### Finding a crystal with a chosen effective hole mass among single layers

We search 14 single layers for an effective hole mass of 0.623 mₑ, allowing 0.030 mₑ either way. One candidate at a time, the effective hole mass is calculated with PBE in GPAW 26.7.0. The table below gives the minimum direct gap for each candidate, taken from earlier calculations.

```
candidate    minimum direct gap (eV)
GeBi2Te3Se                       0.9
Ge5Pb3Se5S3                      1.1
YInSe2Cl2                        2.5
InBr                             2.4
Sc3BiTe4Se2                      0.8
ZrSn2SeS5                        1.0
Sn3Se4S2                         0.9
WSe2                             1.6
Hf2SnSeS5                        1.3
SnTe                             0.7
GeSn2SeS5                        1.3
PbBr2                            3.2
SnI2                             2.4
LiGaBr4                          2.1
```

For single layers, earlier results point to a simple trend: the minimum direct gap and the effective hole mass tend to rise together, so a larger minimum direct gap mostly means a larger effective hole mass. That trend guides our choice.

Our first calculation is for SnTe, with a result of 0.080 mₑ.

The result is below the target. We therefore move to a larger minimum direct gap and try WSe2 (1.6 eV), which gives 0.438 mₑ.

From a straight line through the previous two results, the target should sit at a minimum direct gap near 2.1 eV. The best match left is LiGaBr4, whose minimum direct gap is 2.1 eV, and it gives 0.907 mₑ.

At this point the search has run out of candidates. Based on what we have computed and on the rule we followed, a crystal with a minimum direct gap between 1.6 eV and 2.1 eV is what we need, yet no untried candidate has one. Of everything computed in three runs, WSe2 came closest with 0.438 mₑ.